## Band gap of SiC (zinc blende) and the thickness of a hydrogen-capped film with (110) faces required for a given value

The band gap of SiC (zinc blende) is to be brought to 2.46 eV, within 0.05 eV, by adjusting the thickness of a hydrogen-capped film with (110) faces. Each run is an HSE06@PBE calculation in GPAW 26.7.0. All structures used here had first been relaxed with PBE. Calculations are available at the following settings only: 6.2, 10.8, 15.5 and 20.1 Å.

Starting at 10.8 Å, one obtains 2.75 eV.

This is too high, and a single run cannot show which way to move, so a second run is made at 20.1 Å. It gives 2.46 eV. This falls within the tolerance of the target, so the search ends.